Finding the pressure that gives BeSO4 (I-4) a wanted lattice parameter a

Using PBEsol in VASP 6.6.1, the lattice parameter a of BeSO4 (I-4) is calculated at several values of the pressure until it comes to 4.06 Å, within 0.03 Å. The available settings are 0, 4, 8, 12 and 16 GPa. Runs at other values are not possible.

At 0 GPa the result is 4.53 Å. Current value: too high. Because pressure usually shortens the lattice parameters, the search moves toward 8 GPa. Result: 4.11 Å.

The direction was right but the step too small. A run at 12 GPa gives 3.98 Å. Settings 8 GPa and 12 GPa are neighbours, and their results bracket 4.06 Å. Neither is close enough. The nearest result comes from 8 GPa (4.11 Å). Linear interpolation puts the target near 9.5 GPa.